## Choosing the pressure that gives ZnCu2PbSe4 (I-4) a wanted density

This search concerns ZnCu2PbSe4 (I-4) and its density. The target is 6.69 g/cm³, with a tolerance of 0.03 g/cm³. The setting to vary is the pressure, and the runs use PBEsol in VASP. We can run calculations at the following settings only: 0, 2, 4 and 6 GPa.

The first setting tried is 0 GPa. The calculation gives 6.33 g/cm³.

The last value was too low. It is known that pressure raises the density. We therefore try 4 GPa. With this setting the result is 6.70 g/cm³.

With 6.70 g/cm³ at 4 GPa, the target is met. The search took two runs.

By interpolation, the setting for exactly 6.69 g/cm³ is about 3.89 GPa.